# Which of the crystals of space group I4mm had the wanted elastic constant C11

Which of 13 crystals of space group I4mm had an elastic constant C11 of 195 GPa, within 20 GPa? The elastic constant C11 was calculated for one candidate at a time with PBEsol in VASP 6.6.1.

The volume per atom of the candidates had been calculated before, and the values appear in the table below.

| candidate | volume per atom (Å³) |
|---|---|
| Ti2NbCN2 | 9.937 |
| SrMg2InGe | 24.997 |
| CoNiPd | 11.901 |
| Cd2SnSe2S | 22.836 |
| SrMg2ZnIn | 25.359 |
| Al2NiAgRu | 13.425 |
| Ba2Ca2BiSbS | 34.661 |
| AlNiCu | 11.719 |
| Na2TlAgO2 | 17.299 |
| HfTaWC3 | 11.047 |
| HfTiAg | 18.197 |
| Hf2NbCN2 | 11.326 |
| Zr2NbCN2 | 11.642 |

Previous calculations on crystals of space group I4mm had shown a tendency for the elastic constant C11 to be lower when the volume per atom was larger. That tendency guided which candidate came next. First came Ba2Ca2BiSbS, and its elastic constant C11 turned out to be 88 GPa. The value was too low, pointing to a smaller volume per atom. The next candidate, SrMg2ZnIn with 25.359 Å³, gave 42 GPa. The value for SrMg2ZnIn ended up further from the target, so the volume per atom evidently did not settle everything. The search proceeded. With the result too low, the next pick was HfTiAg, whose volume per atom was smaller at 18.197 Å³. It gave 198 GPa. This was the crystal in question, since its value lay within the tolerance of the target.